Searching crystals of space group R3m that contain oxygen for a given minimum direct gap

Task: search 9 crystals of space group R3m that contain oxygen for a minimum direct gap of 3.095 eV within 0.070 eV, running PBEsol in GPAW for one candidate at a time. Structures: relaxed with PBE before the calculations reported here. The candidates, with their known mean atomic mass:

| candidate | mean atomic mass (u) |
|---|---|
| CsNbO3 | 54.76 |
| AlInO3 | 37.96 |
| CsLiNb2O6 | 42.17 |
| BaTiO3 | 46.64 |
| CaBi2O4 | 74.58 |
| ScAlO3 | 23.99 |
| ZrHfGeSnO6 | 55.70 |
| Al2O3 | 20.39 |
| HfSi2GeO8 | 36.27 |

For crystals of space group R3m that contain oxygen, earlier results show that those with a higher mean atomic mass mostly have a smaller minimum direct gap, so the choice follows mean atomic mass. We start with CaBi2O4: 2.085 eV. Since the value is too low, CsNbO3 follows, its mean atomic mass being lower at 54.76 u. It yields 3.667 eV. A linear estimate places the target at about 61.93 u in mean atomic mass. Of the remaining crystals, ZrHfGeSnO6 (55.70 u) is nearest. Result: 3.104 eV. This crystal meets the tolerance and ends the search.